Tuning the minimum optical phonon frequency of V2RuMo (Heusler) by pressure

The aim is to find the pressure at which V2RuMo (Heusler) has a minimum optical phonon frequency of 208.47 cm⁻¹, to within 0.70 cm⁻¹. Calculations were carried out with WC in SIESTA. The setting may take the values 0, 1.5, 3, 4.5 and 6 GPa and no others.

A first calculation at 0 GPa gives a value of 200.67 cm⁻¹. With the first run at the outermost setting and its value too low, only settings on the opposite side are left to consider. The next run, at 1.5 GPa, gives 203.26 cm⁻¹. From a linear estimate based on the last two runs, about 4.5 GPa is expected to give the target. The calculation is therefore run at 4.5 GPa and returns 210.22 cm⁻¹. The results at 1.5 GPa and 4.5 GPa lie on either side of the target. A calculation at the intermediate setting 3 GPa yields 206.97 cm⁻¹. The search ends without a setting that satisfies the tolerance. The target, 208.47 cm⁻¹, falls between the results for the adjacent settings 3 GPa and 4.5 GPa. Of these, 3 GPa comes closest, giving 206.97 cm⁻¹. Interpolating linearly, the target would be reached at approximately 3.7 GPa.